The search covers 12 chlorine-doped crystals. Goal: a substitution energy of 1.89 eV, within 0.20 eV. Each candidate is run separately with SevenNet-l3i5+D3(BJ) in SevenNet. Candidates and their distance to the site's neighbours, from earlier calculations:

\begin{tabular}{lrrr}
\hline
candidate & crystal structure & defect & mean distance to neighbours (Å) \\
\hline
PtSn3Se2S6 & Cm & Cl-doped, cell of 24 atoms & 2.7281 \\
Al4Se3S & P3m1 & Cl-doped, cell of 32 atoms & 2.4950 \\
Ga3InS4 & P3m1 & Cl-doped, cell of 32 atoms & 2.6473 \\
Zr2Hf3Se7S3 & P3m1 & Cl-doped, cell of 45 atoms & 2.6883 \\
Ga3InTeSe3 & P3m1 & Cl-doped, cell of 32 atoms & 2.6292 \\
PtSn2S6 & P-3m1 & Cl-doped, cell of 36 atoms & 2.5928 \\
SnSiO4 & Cmmm & Cl-doped, cell of 24 atoms & 2.5070 \\
Ba2SrHf3O9 & Cmmm & Cl-doped, cell of 30 atoms & 2.5206 \\
Y2SiGeO7 & Cm & Cl-doped, cell of 33 atoms & 2.1329 \\
BN & wurtzite & Cl-doped, cell of 72 atoms & 1.8417 \\
Bi4Te3S3 & R3m & Cl-doped, cell of 30 atoms & 3.1059 \\
ZrTiPb2O6 & Pmm2 & Cl-doped, cell of 40 atoms & 2.4729 \\
\hline
\end{tabular}

Among chlorine-doped crystals, those with a larger distance to the site's neighbours mostly have a lower substitution energy, according to earlier results. The choice follows that. Cl-doped Zr2Hf3Se7S3 comes first, with a substitution energy of -0.30 eV. Below target, so Cl-doped ZrTiPb2O6 is chosen for its smaller distance to the site's neighbours of 2.4729 Å. It yields 1.84 eV. With this result, the crystal sought is identified.